## Identifying a crystal of suitable band gap among crystals that contain lanthanum

To find a band gap of 2.00 eV within 0.10 eV among 11 crystals that contain lanthanum, the candidates are calculated one by one with PBEsol in VASP.

The table below lists the formation energy of every candidate, taken from earlier calculations.

| candidate | formation energy (eV/atom) |
|---|---|
| La2CdAu4Ge (R-3m) | -0.60 |
| NaLiLa2Ti4O12 (P1) | -3.17 |
| Ba2LaAg5S6 (C2/m) | -1.09 |
| La2Zn17 (R-3m) | -0.27 |
| La2MnCoSiGe (Pm) | -0.59 |
| La3Ir2 (R-3) | -0.62 |
| La3Y3TaNbO14 (P1) | -3.48 |
| La3AgAu2O6 (C2/m) | -2.24 |
| La2NbZnO6 (P4/mmm) | -2.77 |
| La3Pt (P6_3/mmc) | -0.38 |
| LaAlSe3 (R-3c) | -1.33 |

Within crystals that contain lanthanum, earlier results link a higher formation energy to a smaller value of band gap in most cases. The candidates are chosen accordingly. The first candidate is La2CdAu4Ge, with a band gap of 0.00 eV. Because the result is too low, La2NbZnO6 is calculated next. Its formation energy of -2.77 eV/atom is lower, and it yields 0.00 eV. To raise the value, the next candidate is La3Y3TaNbO14, with a lower formation energy of -3.48 eV/atom. Its result is 3.16 eV. A linear estimate from the last two results puts the target near a formation energy of -3.22 eV/atom. The nearest remaining candidate is NaLiLa2Ti4O12 (-3.17 eV/atom), which yields 2.27 eV. The search ends without a match. According to the results obtained and the rule guiding the search, the wanted crystal should have a formation energy between -3.17 eV/atom and -2.77 eV/atom, yet no candidate still untried falls in this range. The nearest value, 2.27 eV, belongs to NaLiLa2Ti4O12.